Locating a crystal with a set elastic constant C44 among crystals of space group I-4m2

Sought: one of 11 crystals of space group I-4m2 with an elastic constant C44 of 31.6 GPa, within 4.0 GPa. Candidates are calculated one at a time with MACE-MPA-0 in MACE. Values of the volume per atom, taken from earlier calculations, are listed for all candidates.

| candidate | volume per atom (Å³) |
|---|---|
| LaTaSi2O8 | 12.10 |
| NbMnN | 12.44 |
| ZrHfSiSnO8 | 12.45 |
| AlGa2P3 | 20.84 |
| Ga5AsP2N2 | 17.40 |
| Ga2AgAsSe2 | 25.26 |
| GaB2PN2 | 9.58 |
| HfSiGeSnO8 | 11.42 |
| SmFeNiSn2 | 20.57 |
| AlGa2N3 | 11.33 |
| ErTaO4 | 14.82 |

Within crystals of space group I-4m2, earlier results show volume per atom and elastic constant C44 mostly moving in opposite directions, a larger volume per atom with a lower elastic constant C44. This guides the search. LaTaSi2O8 is calculated first and gives 54.8 GPa. This is too high, so the next candidate has a larger volume per atom: ErTaO4, with 14.82 Å³. It gives 34.2 GPa. That is close enough to the target, and this crystal is the one looked for.